Calculations with evGW@r2SCAN in VASP, made for one candidate at a time, are used to identify which of 16 crystals of four elements has a minimum direct gap of 5.8 eV, within 0.2 eV. Before these calculations, all structures had been relaxed using PBEsol. The table below gives the mean atomic mass of each candidate, which is available in advance.

<table>
<tr><th>candidate</th><th>structure</th><th>mean atomic mass (u)</th></tr>
<tr><td>AlGaAsP</td><td>Pmm2</td><td>51</td></tr>
<tr><td>Zn3Be2Se4S</td><td>I-4m2</td><td>56</td></tr>
<tr><td>Ca2ZrSnO6</td><td>Pmm2</td><td>39</td></tr>
<tr><td>ZnHgSeS</td><td>P3m1</td><td>94</td></tr>
<tr><td>Zr2HfTiO8</td><td>C222</td><td>45</td></tr>
<tr><td>Mg2ZnHgTe4</td><td>Cm</td><td>103</td></tr>
<tr><td>Ba2ZrSnO6</td><td>P4/mmm</td><td>58</td></tr>
<tr><td>Mg2ZnCdTe4</td><td>Cm</td><td>92</td></tr>
<tr><td>Sr2ZrSnO6</td><td>Pmm2</td><td>48</td></tr>
<tr><td>LiIn3Sb2Te2</td><td>P-4m2</td><td>106</td></tr>
<tr><td>ZrSnPb2O6</td><td>Pmm2</td><td>72</td></tr>
<tr><td>ZrWMoO8</td><td>Cm</td><td>45</td></tr>
<tr><td>Be2Cd3Se4S</td><td>I-4m2</td><td>70</td></tr>
<tr><td>MgCdTeSe</td><td>P3m1</td><td>86</td></tr>
<tr><td>YAl2InN4</td><td>P3m1</td><td>39</td></tr>
<tr><td>LiInCd2Se4</td><td>I-42m</td><td>83</td></tr>
</table>

For crystals of four elements, earlier results indicate that the minimum direct gap is mostly smaller where the mean atomic mass is higher. This trend guides the choice.

The first candidate is MgCdTeSe, with a calculated minimum direct gap of 2.5 eV.

Since the result falls short of the target, the next candidate is Zr2HfTiO8, with a lower mean atomic mass of 45 u. Its result is 5.9 eV.

That crystal meets the target of 5.8 eV, and the search stops here.